At which biaxial strain in the (001) plane does Sn4Se3S5 (Cm) reach a band gap of 0.614 eV, within 0.010 eV? PBE+D3(BJ) calculations in Quantum ESPRESSO 7.5 answer this. Runs are possible only at 0, +0.75, +1.5 and +2.25 %.

First, at +0.75 %, the result is 0.757 eV. Too high, but which way to go is not yet known. At 0 %: 0.829 eV. The last two runs, joined by a straight line, point to about +2.24 %. At +2.25 %, the closest available, the result is 0.617 eV. The target of 0.614 eV is met within the tolerance, and the search stops here.